Choosing the biaxial strain in the (001) plane that gives BaSr2Sn3O6 (C2) a wanted volume per atom

The question here is at which biaxial strain in the (001) plane the volume per atom of BaSr2Sn3O6 (C2) reaches 16.8 Å³, within 0.1 Å³, and we answer it with r2SCAN calculations in GPAW 26.7.0. Keep in mind, though, that runs are possible at -3.6, -2.4, -1.2 and 0 % and nowhere in between.

The first run is at 0 %, and it comes out at 17.7 Å³. The value so far is too high, and since stretching a crystal usually gives it more volume, the next setting to try is -1.2 %, which gives 17.4 Å³. A straight line through the last two runs reaches the target at about -3.6 %. The nearest setting we can use is -3.6 %, and it gives 16.8 Å³. This lands close enough to 16.8 Å³, so we are done after three runs.